The strain along [110] under uniaxial stress at which NbCo2Pt (P4/mmm) attains a prescribed density

The strain along [110] under uniaxial stress is varied until the density of NbCo2Pt (P4/mmm) lies within 0.01 g/cm³ of 12.62 g/cm³. The density is obtained with PET-OMat-S in UPET. Only the settings -2, -1, 0, +1 and +2 % are available for calculation.

A first calculation at 0 % gives 12.56 g/cm³. The search has so far given a value that is too low. We used the fact that stretching a crystal usually lowers its density to choose the next setting. That setting is -1 %. The result is 12.62 g/cm³. The target is met within the tolerance. The search ends with this run.